At which biaxial strain in the (110) plane does the mean nearest-neighbour distance of NaGdGa6 (P4/mmm) come to 2.997 Å, within 0.006 Å? This is determined here with CHGNet 0.3.0 calculations carried out in the chgnet package. It should be kept in mind that the runs are restricted to the settings -4.5, -3, -1.5 and 0 %.

As a starting point, a run at 0 % yields 3.018 Å. So far the value is too high. Since stretching a crystal usually moves its atoms apart, the next setting should lie on the side that corrects this, and −3 % was chosen. It gave 2.952 Å.

Drawing a straight line through the last two runs places the target near −1.0 %. The closest setting that can be used is −1.5 %, and there the result is 2.993 Å. The value now agrees with the target of 2.997 Å within the tolerance, and the search is complete after three runs.